Which pressure gives AlIn2N3 (P-3m1) the wanted lattice parameter a

The task for AlIn2N3 (P-3m1) is to find the pressure that brings its lattice parameter a to 3.1403 Å, within 0.0020 Å, using r2SCAN calculations in VASP. Of all possible settings, only 0, 2, 4 and 8 GPa can be used in a run.

First run at 0 GPa: 3.1503 Å. Because pressure usually shortens the lattice parameters, a value that is too high means stepping toward 2 GPa. Result: 3.1403 Å. Close enough to 3.1403 Å. Done after two runs.